Finding the biaxial strain in the (0001) plane that gives ZnCdO2 (P3m1) a target volume per atom

A volume per atom of 15.069 Å³, within 0.030 Å³, is targeted for ZnCdO2 (P3m1) by varying the biaxial strain in the (0001) plane. All runs were made in GPAW 26.7.0 with PBE. It should be kept in mind that calculations are possible at 0, +1.5, +3 and +4.5 % and at no other settings.

The first run, at +1.5 %, gives 14.690 Å³. The value so far is too low. Since stretching a crystal usually gives it more volume, the next run uses +3 %, which gives 14.894 Å³. A straight line through the last two runs reaches the target at about +4.3 %. The nearest available setting is +4.5 %, which gives 15.070 Å³. This falls within the tolerance, so the search is complete after three runs.